Goal: a volume per atom of 27.208 Å³ for Cd4TeSeS2 (P3m1), within 0.020 Å³, by choice of strain along [0001] under uniaxial stress. The runs are done with Stillinger-Weber in LAMMPS. The choice of settings is limited to -3, -2, -1 and 0 %.

The first run, at 0 %, gives 27.619 Å³. The value so far is too high. Since stretching a crystal usually gives it more volume, the next run uses −1 %. It gives 27.478 Å³. The last two runs define a line that meets the target near −2.9 %. Running at −3 %, the nearest setting, gives 27.202 Å³. The value is close enough to the target, so the search ends after three runs.